For Zn5Te4Se (I-4), we look for the thickness of a film with (100) faces at which the surface energy comes to 0.507 J/m² within 0.006 J/m². All runs use PET-MAD-S 1.6 and are done in UPET. Runs can be done at 4.7, 9.5, 14.2 and 18.9 Å, but not at any setting in between or beyond.

The first run, at 14.2 Å, gives 0.636 J/m². We are above the target, and with only one run we cannot say which way to go. Trying 9.5 Å gives 0.632 J/m².

We are getting closer but are not there yet. A run further on, at 4.7 Å, gives 0.509 J/m². That meets the target: at 4.7 Å the result is 0.509 J/m², after three runs in total.